The target is a minimum direct gap of 5.543 eV for SiO2 (C222_1), within 0.004 eV. I varied the strain along [010] under uniaxial stress and calculated each setting with PBE+D3(BJ) in VASP 6.6.1. The structures were not relaxed with the method used here. That step was done with PBEsol. At the moment the only settings I can compute are 0, +1.5, +3 and +4.5 %.

I started at 0 %. That gives 5.630 eV.

Since the first run already used a setting at the end of the range, there was nowhere to go but back. Its value had been too high. I moved to +3 %. That run gives 5.574 eV.

The linear estimate from the last two runs is about +4.7 %. I used +4.5 %, the closest setting, and got 5.542 eV.

That result meets the target within the tolerance. No further runs are needed.